## CuSe (P6_3/mmc): setting the mean nearest-neighbour distance by biaxial strain in the (0001) plane

We look for the biaxial strain in the (0001) plane that gives CuSe (P6_3/mmc) a mean nearest-neighbour distance of 2.3842 Å, to within 0.0020 Å. Each run is a PET-MAD-S 1.6 calculation in UPET. We may pick from 0, +1, +2 and +3 %. No other setting can be run.

The first run, at 0 %, gives 2.3667 Å. Here the result is too low. It is known that stretching a crystal usually moves its atoms apart. Following this, we try +1 %. It yields 2.3837 Å. It meets the tolerance. In total the search took two runs.